For 16 films with (100) faces, an electron affinity of 4.191 eV is sought, within 0.100 eV. One candidate at a time is calculated, using HSE06 in the unnamed plane-wave code.

Earlier work provides band gap for each candidate, as listed in the following table.

<table>
<tr><th>candidate</th><th>crystal structure</th><th>film</th><th>band gap (eV)</th></tr>
<tr><td>Ba2ZrO4(100)</td><td>I4/mmm</td><td>10.4 Å</td><td>3.630</td></tr>
<tr><td>AlCu2BS4(100)</td><td>I-4</td><td>10.1 Å</td><td>1.770</td></tr>
<tr><td>AgSbS(100)</td><td>Pnma</td><td>18.5 Å</td><td>0.915</td></tr>
<tr><td>Mg2Zn2HgSe5(100)</td><td>I-4m2</td><td>4.1 Å</td><td>2.685</td></tr>
<tr><td>Ca2SnO4(100)</td><td>Pbam</td><td>8.6 Å</td><td>2.949</td></tr>
<tr><td>Sr5TeSe4(100)</td><td>I4/m</td><td>9.9 Å</td><td>2.994</td></tr>
<tr><td>Sr2MgSb2(100)</td><td>Cmc2_1</td><td>4.7 Å</td><td>1.001</td></tr>
<tr><td>Ag2SnSeS2(100)</td><td>Cmc2_1</td><td>18.3 Å</td><td>1.551</td></tr>
<tr><td>SrAlGaSe4(100)</td><td>P4/nbm</td><td>3.8 Å</td><td>3.353</td></tr>
<tr><td>CdAg2SiS4(100)</td><td>I-42m</td><td>8.3 Å</td><td>1.121</td></tr>
<tr><td>ZnGeO3(100)</td><td>Pnma</td><td>5.1 Å</td><td>3.142</td></tr>
<tr><td>Ag3PSe4(100)</td><td>Pmn2_1</td><td>11.8 Å</td><td>2.116</td></tr>
<tr><td>ZnHgSe2(100)</td><td>Pna2_1</td><td>14.3 Å</td><td>1.517</td></tr>
<tr><td>Zn2GaNO2(100)</td><td>Cmc2_1</td><td>9.6 Å</td><td>2.888</td></tr>
<tr><td>Zn4CdTe4Se(100)</td><td>Imm2</td><td>6.4 Å</td><td>2.559</td></tr>
<tr><td>BaAgSeF(100)</td><td>P4/nmm</td><td>8.6 Å</td><td>2.045</td></tr>
</table>

Earlier results are available for films with (100) faces. They show that those with a larger band gap mostly have a smaller electron affinity, and the candidates are chosen accordingly. First, Sr2MgSb2(100) is calculated. The result is 2.974 eV. The value is too low. The next candidate, AgSbS(100), has a smaller band gap (0.915 eV). For it, 4.218 eV is obtained. This crystal meets the requirement. The search is finished after two runs.